For MgCdTe2 (P3m1), I look for the pressure at which the maximum zone-centre phonon frequency without LO shift comes to 272.0 cm⁻¹, within 3.0 cm⁻¹, using PBEsol in VASP. Keep in mind that the setup allows 0, 2, 4 and 8 GPa and nothing else.

At 2 GPa, the first run comes out at 261.9 cm⁻¹. Too low so far, and one point does not show which way to move. A second run at 0 GPa gives 245.1 cm⁻¹. A straight line through the last two results points to about 3.2 GPa. I run 4 GPa, the closest setting available, and it gives 277.7 cm⁻¹. Although 272.0 cm⁻¹ falls between the results for the neighbouring settings 2 GPa and 4 GPa, neither of them comes within the tolerance, so the search ends without a match. Of the two, 4 GPa comes closest with 277.7 cm⁻¹, and interpolating linearly between them puts the target near 3.3 GPa.